## Pressure and the volume per atom of ZrCdBr2O2 (P4mm)

The aim was to find the pressure at which the volume per atom of ZrCdBr2O2 (P4mm) reached 17.403 Å³, within 0.080 Å³. Each run was a PBE+D3(BJ) calculation in the unnamed plane-wave code. Runs were possible only at 0, 1, 2 and 4 GPa.

A first run was made at 0 GPa, giving 19.023 Å³. The value so far was too high. Since pressure lowers the volume per atom, the next run used 1 GPa, which gave 18.470 Å³. The straight line through the two latest points met the target at about 2.9 GPa. At 2 GPa, the nearest available setting, the result was 18.043 Å³. A straight line through the last two runs reached the target at about 3.5 GPa. The nearest available setting was 4 GPa, which gave 17.383 Å³. This met the target within the tolerance. In all, four runs were made.